Among 12 crystals of space group Cmcm, the search is for one with a formation energy of -0.6122 eV/atom within 0.0800 eV/atom, using SevenNet-0 calculations in SevenNet 0.13.0, one candidate at a time.

Each candidate's mean nearest-neighbour distance, known from earlier calculations, appears in the following table.

```
candidate,mean nearest-neighbour distance (Å)
ThCuAgS3,2.48
TaSbSe5,2.53
BaZnO2,2.21
Ti2GaFeCo2,2.47
Ni2W,2.54
TaSbS5,2.36
LaCN2F,1.76
HgPbO3,2.24
K2AgBi,3.25
Al3NiCuIr,2.50
TaSbO5,1.92
LaY2NbO7,2.12
```

For crystals of space group Cmcm, earlier results point to a link: a larger mean nearest-neighbour distance usually comes with a higher formation energy. The search uses this as a guide. Starting with LaY2NbO7, the calculation gives -3.3309 eV/atom. Too low. Next comes K2AgBi, whose mean nearest-neighbour distance is larger, at 3.25 Å, and its result is -0.3626 eV/atom. With the result too high, Ni2W is chosen for its smaller mean nearest-neighbour distance of 2.54 Å. It yields -0.1618 eV/atom. Moving away from the target, the result for Ni2W goes against the rule of thumb, and the mean nearest-neighbour distance is evidently not all that counts. The search goes on. Since the result is above the target, the next candidate has a smaller mean nearest-neighbour distance. The choice is TaSbS5 (2.36 Å), which gives -0.1835 eV/atom. The value lies above the target, so the search turns to a smaller mean nearest-neighbour distance and takes BaZnO2, at 2.21 Å. This gives -2.0424 eV/atom. From a linear estimate through the last two results, the target lies near a mean nearest-neighbour distance of 2.33 Å. The closest remaining candidate is HgPbO3, at 2.24 Å, which gives -0.5946 eV/atom. Thus the crystal being looked for is found after six runs.